**Search over biaxial strain in the (110) plane for a target volume per atom of Sn (I4/mmm)**

Target: a volume per atom of 26.166 Å³ (tolerance 0.040 Å³) for Sn (I4/mmm), to be reached by adjusting the biaxial strain in the (110) plane. Method PBEsol, code ABINIT. Calculations are limited to -2.4, -1.2, 0, +1.2 and +2.4 %.

The search begins at -2.4 %, which gives 26.089 Å³.

The result so far is too low, and stretching a crystal usually gives it more volume. This points to -1.2 %. Result: 26.178 Å³.

This is within the tolerance, and the search ends after two runs.